Search for a specified maximum zone-centre phonon frequency without LO shift in crystals of space group R3m

Using PET-OMat-S in UPET, we calculate the maximum zone-centre phonon frequency without LO shift of 9 crystals of space group R3m one by one until a value of 171.54 cm⁻¹, within 20.00 cm⁻¹, is found.

Earlier calculations give the bulk modulus for every candidate, as listed in the following table.

```
candidate   bulk modulus (GPa)
CoPt2IrSi8               152.8
TiTaC                    172.8
Ga4B3Sb7                  58.0
CdCuSe2                   52.0
Cd5TeSe2S2                44.7
ZnAlSbSe                  48.5
Li3Nb2Ir3B               174.7
ZrTi4V2N7                272.5
Cd4HgSe5                  43.8
```

Earlier results for crystals of space group R3m show that those with a higher bulk modulus mostly have a higher maximum zone-centre phonon frequency without LO shift. This guides the choice of candidates. Cd5TeSe2S2 is calculated first and gives a maximum zone-centre phonon frequency without LO shift of 267.69 cm⁻¹. The value is too high. We therefore turn to Cd4HgSe5, whose bulk modulus is lower at 43.8 GPa, and obtain 182.41 cm⁻¹. It is the crystal that was looked for, and the search ends here.